**How the biaxial strain in the (110) plane can be chosen to give SiO2 (I-42d) a set maximum zone-centre phonon frequency without LO shift**

We now ask at which biaxial strain in the (110) plane the maximum zone-centre phonon frequency without LO shift of SiO2 (I-42d) reaches 1116.5 cm⁻¹, to within 1.0 cm⁻¹, and we answer this with calculations using PBEsol in the unnamed code. The only settings at which we can run the calculation are 0, +1.5, +3 and +4.5 %.

At 0 %, the first calculation gives a value of 1101.7 cm⁻¹. A value that is too low at an end of the range tells us which way to go, since settings exist on one side only. The next step is +1.5 %, and this run gives 1109.2 cm⁻¹.

By a linear estimate from the last two runs, the target should lie at about +3.0 %. The run at +3 %, the nearest setting available, gives 1116.4 cm⁻¹. This meets the target of 1116.5 cm⁻¹ within the tolerance, which brings the search to an end.